# GaAs (zinc blende): strain along [110] under uniaxial stress required for a target minimum direct gap

The question is at which strain along [110] under uniaxial stress the minimum direct gap of GaAs (zinc blende) reaches 0.19 eV, within 0.01 eV. Calculations with LDA in SIESTA answer it. No settings other than 0, +1.5, +3 and +4.5 % were accessible to the calculations.

At +1.5 %, the first run yields 0.33 eV. The value is too high, but one run cannot show the direction. A second run at 0 % gives 0.45 eV. A straight line through the last two runs reaches the target at about +3.3 %. The nearest available setting, +3 %, gives 0.24 eV. Since the last step fell short in the right direction, the next run goes on to +4.5 % and gives 0.19 eV. With this value inside the tolerance, no further runs are needed.

The table below summarizes every run, arranged in the sequence in which it was performed.

```
strain (%)  minimum direct gap (eV)
1.5                            0.33
0                              0.45
3                              0.24
4.5                            0.19
```